## The mean nearest-neighbour distance of Ca4SiBr4 (P-43m) as a function of share of Br replaced by I

We searched for the share of Br replaced by I that brings the mean nearest-neighbour distance of Ca4SiBr4 (P-43m) to 3.001 Å within 0.007 Å, calculating each setting with LDA in VASP. Calculations are available only at 0, 25, 50, 75 and 100 %, so the answer is limited to these settings.

We started at 0 %, which gives 2.867 Å. With the first run at an extreme setting giving too low a value, there was only one way to go, and 25 % was run next, giving 2.908 Å. From a straight line through the two latest points, the target should lie at about 82 %. The closest setting, 75 %, gives 2.965 Å. The last step helped but did not go far enough, so 100 %, further along, came next and gave 3.006 Å. This is within the tolerance, which ends the search after four runs. An interpolation between the runs puts the point of exactly 3.001 Å near 97.0 %.

Taken together, the runs described above are shown in the table below in the sequence in which they were done.

| share replaced (%) | mean nearest-neighbour distance (Å) |
|---|---|
| 0 | 2.867 |
| 25 | 2.908 |
| 75 | 2.965 |
| 100 | 3.006 |